The question for In2CdO4 (spinel) is this: at which biaxial strain in the (110) plane does its density come to 6.514 g/cm³, within 0.010 g/cm³? Calculations with RPBE in SIESTA will tell us. In answering this, we are restricted to the settings at which a run can be made, namely -3, -2, -1 and 0 %.

We begin at 0 %, where the calculation yields 6.369 g/cm³. So far the result is too low. Physics tells us that stretching a crystal usually lowers its density, and following that hint we move to -1 %, where the value comes out at 6.440 g/cm³. By a linear estimate from the last two runs, the target should lie at about -2.0 %. The run at -2 %, the nearest setting available, gives 6.509 g/cm³. This meets the target of 6.514 g/cm³ within the tolerance, which brings the search to an end.

All of the runs described above appear in the table below, which keeps them in the order in which they were made.

```
strain (%)  density (g/cm³)
0                     6.369
-1                    6.440
-2                    6.509
```